Picking one of the crystals that contain silicon by its maximum zone-centre phonon frequency without LO shift

Among 15 crystals that contain silicon, one with a maximum zone-centre phonon frequency without LO shift of 842.20 cm⁻¹ is wanted. Results within 20.00 cm⁻¹ count as a match. The maximum zone-centre phonon frequency without LO shift comes from PET-OMAD-S calculations in UPET 0.3.1, done for one candidate after another. For each candidate, the mean nearest-neighbour distance is already known from earlier work. The table shows these values.

\begin{tabular}{lr}
\hline
candidate & mean nearest-neighbour distance (Å) \\
\hline
Nb2MoSi4Ge2 (Cm) & 2.65 \\
Ta2WSi3C6 (P3m1) & 1.95 \\
Si3Ge2PbC2 (Cmm2) & 2.11 \\
SiGe2Sn (P-4m2) & 2.48 \\
Hf2TiIrSi4 (Pm) & 2.50 \\
HfSi5C6 (R3) & 1.90 \\
Si14GeC (P-42m) & 2.22 \\
W2MoSi6 (C222) & 2.56 \\
TaAlSiC (R3m) & 2.24 \\
HfPtRuSi2 (I-4m2) & 2.46 \\
ZrSiC2 (R3m) & 1.97 \\
TaNbSi (Fmmm) & 2.60 \\
Si9GeC2 (Pm) & 2.09 \\
Si5Sn3 (R3m) & 2.45 \\
Zn4SiPb3As8 (C2) & 2.45 \\
\hline
\end{tabular}

We use a trend to guide the search. For crystals that contain silicon, earlier results link a larger mean nearest-neighbour distance to a lower maximum zone-centre phonon frequency without LO shift in most cases.

For the first run, I chose TaNbSi. Its calculated maximum zone-centre phonon frequency without LO shift is 381.12 cm⁻¹. This is too low. The next choice is ZrSiC2, which has a smaller mean nearest-neighbour distance of 1.97 Å. Its result is 755.96 cm⁻¹. This result is too low. So the next candidate should have a smaller mean nearest-neighbour distance. I chose HfSi5C6, with a mean nearest-neighbour distance of 1.90 Å. It gives 847.46 cm⁻¹. The target of 842.20 cm⁻¹ is met within the tolerance. The search over crystals took three runs.